Using PET-OMat-S in UPET 0.3.1, we vary the biaxial strain in the (0001) plane for HfTi3CN3 (R3m) until its volume per atom comes to 10.476 Å³, within 0.020 Å³. We can run the calculations at -1, 0, +1 and +2 %, and at no other settings.

Our first run is at 0 %. It yields 10.339 Å³.

Because stretching a crystal usually gives it more volume, a value that is too low calls for +1 % next. This run gives 10.474 Å³.

The result lies within the tolerance, and the search is done after two runs.